Using MACE with MACE-MPA-0, we searched for the pressure that brought the change in volume per atom of KEuHfWO6 (F-43m) to -2.7 %, within a tolerance of 0.1 %. Only the settings 1.5, 3, 4.5 and 6 GPa were available for the calculations.

The search began at 1.5 GPa, which gave -0.9 %.

An extreme setting was used first, and its result was too high. This left settings on one side only. Of these, 3 GPa was calculated next, with a result of -1.8 %.

A linear estimate based on the last two runs gave about 4.5 GPa, and the next calculation was made at the nearest setting, 4.5 GPa. It gave -2.7 %.

This met the target of -2.7 % within the tolerance, completing the search after three runs.